**Matching a wanted formation energy within crystals that contain bismuth**

Among 13 crystals that contain bismuth, find one with a formation energy of −0.320 eV/atom (tolerance 0.040 eV/atom). Calculations: PBE+D3(BJ) in Quantum ESPRESSO, one candidate per run.

Previous calculations provide the mean nearest-neighbour distance for each candidate, listed below.

| candidate | structure | mean nearest-neighbour distance (Å) |
|---|---|---|
| Bi2TeSeS | R3m | 2.9461 |
| InBiSb6Te12 | Pm | 3.0185 |
| Bi2SCl2O | P-4m2 | 2.7741 |
| CaBiS2F | P4/nmm | 2.5096 |
| Bi3Se4 | R-3m | 2.9107 |
| Bi2Te2ICl | P3m1 | 3.0537 |
| BiSb3Br4O4 | I4mm | 2.5338 |
| BiSbBr2O2 | Imma | 2.5392 |
| AgBiCl4 | C2/m | 2.7247 |
| AuBiPF | P3m1 | 2.4127 |
| GaBiTeSe2 | R3m | 2.7961 |
| BiSbS3 | P2_1/m | 2.6681 |
| Bi2Sb2Te4SeS | Cm | 2.9496 |

For crystals that contain bismuth, previous calculations show mean nearest-neighbour distance and formation energy mostly rising together: a larger mean nearest-neighbour distance, a higher formation energy. The choice follows from that.

1. Starting with Bi2SCl2O: −0.887 eV/atom.
2. Fell short. Next, InBiSb6Te12, whose mean nearest-neighbour distance is larger at 3.0185 Å, gives −0.150 eV/atom.
3. A linear estimate from the last two points gives a mean nearest-neighbour distance of about 2.9621 Å. Bi2Sb2Te4SeS (2.9496 Å) is nearest and gives −0.231 eV/atom.
4. A straight line through the last two results puts the target at a mean nearest-neighbour distance of about 2.8739 Å. Closest among those left is Bi3Se4 (2.9107 Å), which gives −0.327 eV/atom.

So this one matches −0.320 eV/atom, and the search ends here.